Among 12 crystals that contain chromium, we are looking for one whose volume per atom is 22.81 Å³, to within 0.30 Å³. Each candidate is calculated in turn with CHGNet 0.3.0 in the chgnet package. The table below lists the mean atomic mass of each candidate, which is already known.

```
candidate          mean atomic mass (u)
CrCuF4 (Cmmm)                        32
Mg2CrSeO8 (Amm2)                     26
CrIn2F4 (I4/mmm)                     51
TiTa2CrO8 (Imm2)                     49
CrMoN2 (P6_3/mmc)                    44
NbCrS2O10 (P4)                       26
CrSb2 (Pnn2)                         99
CrSe (NiAs type)                     65
Cr6Cu2CN (Fm-3m)                     47
Cr3Mo3Si2 (R32)                      63
CrSnF6 (R-3)                         36
MgCr2O4 (spinel)                     27
```

Earlier results for crystals that contain chromium show that those with a higher mean atomic mass mostly have a larger volume per atom as well. We use this to guide the choice among the candidates.

The first candidate is CrIn2F4, and its volume per atom comes out at 18.45 Å³. That is too low, so next we take a crystal with a higher mean atomic mass: Cr3Mo3Si2, whose mean atomic mass is 63 u. It gives 13.38 Å³. The result for Cr3Mo3Si2 moved away from the target, against the rule of thumb, so mean atomic mass is not all that matters. The search goes on. We are too low, which points to a crystal with a higher mean atomic mass. With 99 u, CrSb2 fits, and it gives 22.73 Å³. With that, this crystal meets the target of 22.81 Å³, and no further candidates need checking.